## Selecting from crystals of space group P-43m by band gap

Task: among 11 crystals of space group P-43m, identify one whose band gap is 0.50 eV to within 0.04 eV. The band gap is obtained with r2SCAN calculations in the unnamed plane-wave code, one crystal at a time.

Earlier calculations give the formation energy of each candidate, listed below.

| candidate | formation energy (eV/atom) |
|---|---|
| Ge3Sn5 | 0.04 |
| In4As3P | -0.39 |
| Ti4NiPt3Ge4 | -0.91 |
| Hf4PdPt3Ge4 | -1.00 |
| Zr4PdPt3Ge4 | -1.06 |
| AlGa7Pt4 | -0.68 |
| Ti4PdPt3Ge4 | -0.90 |
| Ge5C3 | 0.57 |
| ZnCd3O4 | -1.26 |
| AlIn3Sb4 | -0.24 |
| Zn3CdO4 | -1.49 |

Earlier results suggest that, for crystals of space group P-43m, a higher formation energy usually comes with a smaller band gap, so we choose accordingly.

We begin with Zr4PdPt3Ge4, which gives 1.08 eV. Above target, so the next candidate has a higher formation energy. This is AlIn3Sb4, at -0.24 eV/atom, giving 0.52 eV. The result agrees with the target of 0.50 eV within the tolerance, so this is the crystal sought.